At which share of Sb replaced by As does the volume per atom of InSb (zinc blende) reach 36.6 Å³, within 0.4 Å³? Calculations with CHGNet 0.3.0 in the chgnet package can answer this. Runs were possible at a fixed set of settings only. These were 0, 25, 50, 75 and 100 %.

We start at 75 %. The result is 31.2 Å³. This falls short of the target. A single run cannot show the trend, so we test 25 %. It gives 34.6 Å³. We keep going the same way, to 0 %. That gives 36.7 Å³. This is close enough to the target of 36.6 Å³. The search stops after three runs. To hit 36.6 Å³ exactly, the setting would be roughly 1.2 %, judging by interpolation between the runs.

The following table gathers the runs described above, in the order they were done.

```
share replaced (%)  volume per atom (Å³)
75                                  31.2
25                                  34.6
0                                   36.7
```